Finding the strain along [0001] under uniaxial stress that gives Al2Ga (CdI2 type) a target volume per atom

The task is to find the strain along [0001] under uniaxial stress at which Al2Ga (CdI2 type) has a volume per atom of 16.548 Å³, to within 0.010 Å³. The volume per atom is calculated with PET-OMAD-S in UPET. Only the settings -1.5, 0, +1.5 and +3 % are available for the runs, so the answer has to be one of these.

We start at 0 %. The result is 16.460 Å³. It is known that stretching a crystal usually gives it more volume. Since the value so far is too low, this points the search toward +3 %, and that setting gives 16.634 Å³. A straight line through the last two runs reaches the target at about +1.5 %. The nearest available setting is +1.5 %, which gives 16.545 Å³. No more runs are needed, since this result is within the tolerance of the target.

The table below lists every run described above, in the order in which it was made.

| strain (%) | volume per atom (Å³) |
|---|---|
| 0 | 16.460 |
| 3 | 16.634 |
| 1.5 | 16.545 |